Sought is the strain along [001] under uniaxial stress at which Co2PdPtO4 (C2/m) has a volume per atom of 10.49 Å³ (within 0.01 Å³). Calculations with PET-OMat-S in UPET 0.3.1 are used for this. The runs are restricted to 0, +1, +2 and +3 %.

At +2 %, a value of 10.62 Å³ is found in the first run.

Because stretching a crystal usually gives it more volume, a value that is too high indicates on which side the next setting should lie. The setting +1 % was taken and yielded 10.56 Å³.

The last two runs are joined by a straight line, which meets the target at about −0.2 %. The nearest setting, 0 %, gives 10.49 Å³.

This result is accepted, as it falls within the tolerance of the target. The search required three runs.